The task was to find the strain along [100] under uniaxial stress that brought the volume per atom of Al3As2P (I-4m2) to 21.526 Å³, within 0.010 Å³. Calculations were done with GFN1-xTB in tblite. The available runs covered -2.25, -1.5, -0.75 and 0 % and no other settings.

We started at -1.5 %, which gave 21.381 Å³. The value was too low. Since stretching a crystal usually gives it more volume, the next run used 0 %, which gave 21.526 Å³. That result lay close enough to the target of 21.526 Å³, so no further runs were made.